### Searching crystals of space group P3m1 for a target density of states near the Fermi level

This search covered 9 crystals of space group P3m1 and sought a density of states near the Fermi level of 0.27 states/eV per atom, within 0.03 states/eV per atom. Each candidate was calculated individually with PBEsol using VASP 6.6.1.

Prior calculations supplied the volume per atom for the candidates, which is tabulated as follows.

```
candidate  volume per atom (Å³)
InCuAgPd                  16.20
FeCo4Ni                   10.46
MnZnCd2O4                 14.24
HgBiS2                    27.40
LuZnCuAs2                 18.45
AlCoRh                    12.53
VMoC                      11.44
SrCd2SbP                  26.36
FeCoPt                    12.58
```

Candidates were chosen according to earlier findings for crystals of space group P3m1, in which a larger volume per atom mostly accompanied a lower density of states near the Fermi level.

The calculation for FeCoPt, the first candidate, yielded 1.19 states/eV per atom. As the result was too high, SrCd2SbP followed, with a larger volume per atom of 26.36 Å³. It gave 0.03 states/eV per atom. The result fell short of the target, so a candidate with a smaller volume per atom was calculated next. For LuZnCuAs2, with 18.45 Å³, the result was 0.08 states/eV per atom. Since the value fell short of the target, the next candidate was chosen with a smaller volume per atom. The calculation for InCuAgPd (16.20 Å³) yielded 0.37 states/eV per atom. The search terminated after four runs without identifying the wanted crystal. Its volume per atom was constrained by the results and the guiding rule to lie between 16.20 Å³ and 18.45 Å³, yet the untried candidates all lay outside this range. The result closest to it was 0.37 states/eV per atom, obtained for InCuAgPd.